The question here is which of 12 films with (010) faces has an ionisation energy of 5.1 eV, within 0.1 eV. The ionisation energy was calculated with HSE06@PBE in GPAW 26.7.0, for one candidate at a time. The geometries entering these calculations come from a prior relaxation with r2SCAN.

Below, the candidates are listed together with their band gap from earlier calculations.

```
candidate	crystal structure	film	band gap (eV)
Ge2SnN4(010)	P2_1/m	8.0 Å	1.26
PbSnS2(010)	Amm2	6.2 Å	1.35
AlGa2As2P(010)	Cm	7.9 Å	1.83
PbF2(010)	Pnma	9.6 Å	5.53
BeCd4Te3Se2(010)	Cm	6.5 Å	2.34
Ba3P4(010)	Fdd2	13.8 Å	1.04
HfGeO4(010)	Cmmm	6.6 Å	3.89
B4PN3(010)	Cm	6.8 Å	2.37
Ge2TeSe(010)	Cm	12.1 Å	1.08
CaF2(010)	Pmc2_1	12.5 Å	8.02
Ag2S(010)	Cmcm	13.9 Å	2.44
Ga2InAsP2(010)	Cm	6.0 Å	1.13
```

Among films with (010) faces, a larger band gap mostly goes with a higher ionisation energy, according to earlier results. This guides which candidate to try next.

The search begins with PbF2(010). Its ionisation energy is 7.1 eV.

This is above the target, so we turned to Ag2S(010), whose band gap of 2.44 eV is smaller. Its result is 6.7 eV.

Since the result is too high, we moved to a smaller band gap and calculated Ba3P4(010) (1.04 eV), obtaining 3.1 eV.

A linear estimate from the last two results places the target near a band gap of 1.82 eV. The closest remaining candidate is AlGa2As2P(010), at 1.83 eV, which gives 5.6 eV.

The linear estimate based on the last two results is a band gap of about 1.67 eV. We therefore calculated PbSnS2(010), whose band gap of 1.35 eV is the closest among those left, and obtained 5.1 eV.

This crystal satisfies the target of 5.1 eV, which ends the search.